For TiSnSe4 (single layer), we search for the biaxial strain in its plane at which the mean nearest-neighbour distance equals 2.650 Å within 0.001 Å. All runs use PBE in SIESTA 5.4.2. Only -1.5, -0.75, 0, +0.75 and +1.5 % are available as settings for the runs.

A first run at -0.75 % returns 2.633 Å. We know that stretching a crystal usually moves its atoms apart. With the current value too low, this points to 0 %, which yields 2.638 Å. Through the last two results, a straight line hits the target near +1.80 %. At +1.5 %, the nearest setting we can use, we get 2.650 Å. With this run the target 2.650 Å is met within the tolerance. The search is complete after three runs.